We search 12 crystals that contain germanium for a density of 4.4 g/cm³, with a tolerance of 0.1 g/cm³, calculating one candidate at a time with PBEsol in VASP.

For every candidate, the mean atomic mass is already known and is given in the following table.

```
candidate	mean atomic mass (u)
AlAgGe (half-Heusler)	69
MgGeN2 (R3m)	31
Li8GeO6 (R-3)	15
Zn2GeSnP4 (I-4)	56
Si4Ge2Pb3C5 (Cm)	67
VSiGe (F222)	51
CoCuSiGe (Pmc2_1)	56
Ti3GeO4 (Imm2)	35
SiGe (P3m1)	50
GeCO4 (P2_1)	25
Y3GeF5 (P-62m)	48
NiPd2PtGe4 (Pm)	95
```

In earlier results for crystals that contain germanium, crystals with a higher mean atomic mass have usually had a higher density. The search makes use of this trend.

We start with CoCuSiGe. Its density is calculated to be 7.2 g/cm³.

The value lies above the target, and the next choice is therefore GeCO4, with a lower mean atomic mass of 25 u. Its result is 4.0 g/cm³.

A straight line through the last two results puts the target at a mean atomic mass of about 29 u. Of the remaining candidates, MgGeN2 comes nearest (31 u), and it gives 4.3 g/cm³.

The target of 4.4 g/cm³ is met within the tolerance, so this is the crystal we wanted.